Using r2SCAN in VASP, we calculate the minimum direct gap of 12 crystals that contain magnesium one by one until one reaches 2.68 eV, within 0.05 eV.

Before the search begins, the mean atomic mass is already available for every candidate, as shown below.

<table>
<tr><th>candidate</th><th>structure</th><th>mean atomic mass (u)</th></tr>
<tr><td>La2MgTiO6</td><td>P4/mmm</td><td>44.60</td></tr>
<tr><td>Mg2TeSe</td><td>R3m</td><td>63.80</td></tr>
<tr><td>MgCdPb2O4</td><td>Pm</td><td>76.89</td></tr>
<tr><td>LaLuMgO4</td><td>Aem2</td><td>57.45</td></tr>
<tr><td>MgZn2CdTe4</td><td>Cm</td><td>97.23</td></tr>
<tr><td>MgTe</td><td>P6_422</td><td>75.95</td></tr>
<tr><td>MgCdMo2O8</td><td>P2</td><td>38.05</td></tr>
<tr><td>MgHg4Te4Se</td><td>I-4</td><td>141.60</td></tr>
<tr><td>MgSn3C4N8</td><td>R-3m</td><td>33.78</td></tr>
<tr><td>Li2MgGeSe4</td><td>I-42m</td><td>53.34</td></tr>
<tr><td>SrMgTi2O6</td><td>I4mm</td><td>30.37</td></tr>
<tr><td>Mg3Te2Se</td><td>C222</td><td>67.85</td></tr>
</table>

For crystals that contain magnesium, previous results suggest a simple guide: where the mean atomic mass is higher, the minimum direct gap is mostly smaller. The candidates are picked with this in mind.

The search starts with SrMgTi2O6, which gives 3.02 eV. Because this is too high, we try La2MgTiO6, which has a higher mean atomic mass (44.60 u), and obtain 2.27 eV. Joining the last two results by a straight line, the target falls at a mean atomic mass of roughly 36.82 u. Among those left, MgCdMo2O8 with 38.05 u is nearest, and its result is 2.77 eV. The search stops here without a result. Applied to the results so far, the rule used in this search narrows the mean atomic mass of the wanted crystal to the interval from 38.05 u to 44.60 u. No untried candidate lies in that interval. The closest computed value is 2.77 eV, which is that of MgCdMo2O8.